This brief seeks the share of In replaced by Al that brings the volume per atom of GaIn3O6 (R3) to 11.248 Å³ within 0.200 Å³, using MACE-MPA-0 in MACE 0.3.16. The available settings are limited to 0, 33.3, 66.7 and 100 %.

Starting at 66.7 % gives 9.973 Å³.

The result falls short of the target. To find the direction, a second run is made at 100 %, which gives 9.031 Å³.

From the last two runs, a linear estimate places the target at roughly 22 %. The run at 33.3 %, the nearest setting, yields 11.184 Å³.

This is within the tolerance, so the search ends.

The table below gives every run, in chronological order.

| share replaced (%) | volume per atom (Å³) |
|---|---|
| 66.7 | 9.973 |
| 100 | 9.031 |
| 33.3 | 11.184 |